## Finding the pressure that gives GaP (zinc blende) its target lattice parameter a

We want the pressure at which the lattice parameter a of GaP (zinc blende) comes to 5.3539 Å, give or take 0.0070 Å. Calculations with PBEsol in VASP 6.6.1 should tell us. For this study, runs are limited to 0, 2, 4 and 8 GPa, with nothing in between.

Starting point: 0 GPa, which gives 5.4353 Å. So far the result is too high. We know that pressure usually shortens the lattice parameters, so that points to 4 GPa as the next setting. It gives 5.3587 Å. That result is within the tolerance, which wraps up the search after two runs.